We look for the pressure that gives AlAs (zinc blende) a density of 3.68 g/cm³, to within 0.01 g/cm³, using PBE in VASP 6.6.1. The only settings we can calculate are 0, 1, 2 and 4 GPa.

We begin with 4 GPa, which yields 3.79 g/cm³. The value so far is too high. Since pressure raises the density, the next run moves to 1 GPa, which gives 3.65 g/cm³. Drawing a straight line through the last two points puts the target near 1.6 GPa. At 2 GPa, the nearest option, we obtain 3.70 g/cm³. The search ends here without a setting that fits. Results for 1 GPa and 2 GPa lie on either side of 3.68 g/cm³, and neither is close enough. Of the two, 2 GPa is closest, giving 3.70 g/cm³. Interpolating linearly between them gives about 1.6 GPa.